Here is how I searched 10 films with (001) faces for an electron affinity of 4.91 eV, to within 0.10 eV. Each candidate was calculated separately with PBEsol in GPAW 26.7.0.

The table below lists the band gap of each candidate, which I took from earlier calculations.

```
candidate	crystal structure	film	band gap (eV)
ZrSiO4(001)	I4_1/a	5.2 Å	4.18
CsBr(001)	rock salt	10.8 Å	4.29
RbCl(001)	rock salt	6.5 Å	4.82
CaBr2(001)	Pnnm	6.5 Å	4.13
Mg3Ge2O5(001)	–	10 Å, Ge at the surface	1.88
TaInSe2S2(001)	P2_1/c	6.3 Å	0.83
Ba2PbSe3(001)	–	9 Å, Ba at the surface	1.20
LaBiO4(001)	C2/c	10.3 Å	0.66
SrMgO2(001)	Pnma	10.8 Å	2.90
LuVO4(001)	I4_1/a	8.2 Å	2.53
```

I chose with one rule in mind: for films with (001) faces, earlier results show the band gap and the electron affinity mostly move in opposite directions, so a larger band gap points to a smaller electron affinity. First up was LaBiO4(001), at 5.14 eV. Too high. Next I took TaInSe2S2(001), whose band gap is larger (0.83 eV), and got 4.87 eV. So this one fits, and I did not need to look further.